Using MEAM in LAMMPS, we search for the biaxial strain in the (010) plane at which the density of Fe2Co (Fmmm) equals 8.197 g/cm³, give or take 0.020 g/cm³. Since calculations could be done at -1.5, -0.75, 0, +0.75 and +1.5 % only, the question must be answered among these values.

The first run, at −0.75 %, gives 8.288 g/cm³.

With the value too high, the relevant fact is that stretching a crystal usually lowers its density. Accordingly the next run uses 0 %, giving 8.207 g/cm³. This is within the tolerance, so the search ends here.